### MoSi2 (I4/mmm): finding the pressure that gives the wanted change in volume per atom

We calculate the change in volume per atom of MoSi2 (I4/mmm) with PBEsol in the unnamed plane-wave code at several values of the pressure, and stop when it reaches -1.32 % within 0.20 %. We restrict the search to 3, 6, 9 and 12 GPa, since the setup allows runs at these settings only.

The first run, at 12 GPa, gives -4.81 %. At the outermost setting the first run gives a value that is too low. The remaining candidates all lie on one side, and the next run, with 9 GPa, gives -3.72 %. The last two runs define a straight line that meets the target at roughly 2.4 GPa. We take 3 GPa, the nearest available setting, and obtain -1.32 %. The run at 3 GPa gives -1.32 % and meets the target of -1.32 %. The search takes three runs.